### WMoSi4 (P4/nmm): thickness of a film with (100) faces needed for a given density of states near the Fermi level

Target: density of states near the Fermi level of 0.9 states/eV per atom for WMoSi4 (P4/nmm), within 0.1 states/eV per atom. Setting to vary: thickness of a film with (100) faces. Calculations with PBE in VASP. We can compute at 4.8, 6.4, 8.1 and 9.7 Å and at no other settings.

Started at 9.7 Å. Result: 0.5 states/eV per atom.
The value from the first run was too low. That run was already at an end of the available settings. So the search moves to the one side left. Next is 8.1 Å, with 0.6 states/eV per atom.
Step helped, but too small. Continued to 4.8 Å. Value: 0.9 states/eV per atom.
That is within the tolerance. We stop here.